This search runs through 10 crystals that contain yttrium one by one. It stops at a transverse speed of sound of 3.57 km/s, within 0.09 km/s. All calculations use PBEsol in VASP.

The mean atomic mass of all candidates is already at hand:

```
candidate     structure  mean atomic mass (u)
Y4PS3             Pm-3m                    60
YTe             WC type                   108
YZrN2              R-3m                    52
Y2ScAlO6         P4/mmm                    35
Rb2LuYMg8Sb8       C2/m                    80
Y2O3               R-3c                    45
YSc3Pt4Sb4        P-43m                   124
YGaCu2O4          P-3m1                    44
Y3AlC             Pm-3m                    61
YSc2GaN4           R-3m                    38
```

Earlier results for crystals that contain yttrium show a trend. Those with a higher mean atomic mass mostly have a lower transverse speed of sound. This guides the choice.

The opening candidate, YSc2GaN4, yields 4.31 km/s. That is too high. The next candidate has a higher mean atomic mass: Y4PS3, at 60 u. It gives 3.51 km/s. This crystal fits the requirement. No further candidates are needed.